The task is to find which of 10 crystals of the CsCl type has a density of 12.6 g/cm³, to within 0.4 g/cm³. Calculations with PBEsol in VASP give the density of one candidate at a time. Each candidate's mean atomic mass is known in advance, as the following table shows.

```
candidate,mean atomic mass (u)
NaI,75
NiHg,130
InAu,156
InBi,162
NiMo,77
MgCd,68
LiLa,73
AlOs,109
LiSc,26
SrMg,56
```

The choice follows a trend from earlier results for crystals of the CsCl type: those with a higher mean atomic mass mostly have a higher density.

We begin with NaI and obtain 3.9 g/cm³.

To raise the result, the next candidate is InAu, whose mean atomic mass of 156 u is higher. It gives 12.9 g/cm³.

With this result, the search has found the crystal it looks for.